Finding the biaxial strain in the (001) plane at which IrO2 (rutile) reaches a target volume per atom

This search varies the biaxial strain in the (001) plane for IrO2 (rutile) until its volume per atom comes within 0.03 Å³ of 10.35 Å³. Each run uses PBEsol in the unnamed plane-wave code. Runs are possible only at -2.4, -1.2, 0, +1.2 and +2.4 %.

Starting at 0 %, the calculation returns 10.51 Å³. Because stretching a crystal usually gives it more volume, a value that is too high calls for a step toward −2.4 %. That run yields 10.16 Å³. A straight line through the last two results puts the target at roughly −1.1 %. At −1.2 %, the nearest setting available, the value is 10.34 Å³. The value falls within the tolerance. No further run is needed.